One candidate at a time, PBE calculations in SIESTA are used to find which of 17 crystals that contain tin reaches a shear modulus of 20.5 GPa, to within 3.0 GPa. The table below lists the mean nearest-neighbour distance for each candidate, as obtained in earlier calculations.

| candidate | structure | mean nearest-neighbour distance (Å) |
|---|---|---|
| SnPbF4 | P4/mmm | 2.55 |
| MgAuSn | half-Heusler | 2.82 |
| Mg4SiSnO8 | F-43m | 1.90 |
| SnF2 | fluorite | 2.54 |
| SiSn3O8 | Immm | 1.93 |
| Sc2SnPbO6 | R-3 | 2.11 |
| NiCu2AuSn4 | P3m1 | 2.62 |
| Li2MgSn | P4/mmm | 2.95 |
| SnPbO3 | cubic perovskite | 2.25 |
| Mg2Sn | antifluorite | 2.96 |
| K4SnTe4 | P-43m | 3.11 |
| HfSi2SnO8 | I-4m2 | 1.73 |
| La2MgAu2Sn | P3m1 | 2.96 |
| Li2LaSn | Heusler | 3.06 |
| NiCu2Sn | F-43m | 2.64 |
| SnPbBi2O6 | R-3 | 2.23 |
| MgSnN2 | P3m1 | 2.08 |

The selection was guided by earlier results for crystals that contain tin, according to which those with a larger mean nearest-neighbour distance mostly have a lower shear modulus.

The first candidate is La2MgAu2Sn. Its shear modulus comes out as 15.2 GPa.

The value falls short of the target. A smaller mean nearest-neighbour distance is chosen, that of MgAuSn (2.82 Å), giving 27.8 GPa.

A straight line through the last two results puts the target at a mean nearest-neighbour distance of about 2.90 Å. Of those left, Li2MgSn comes nearest (2.95 Å) and gives 21.2 GPa.

The crystal sought is therefore this one. No further candidates were examined.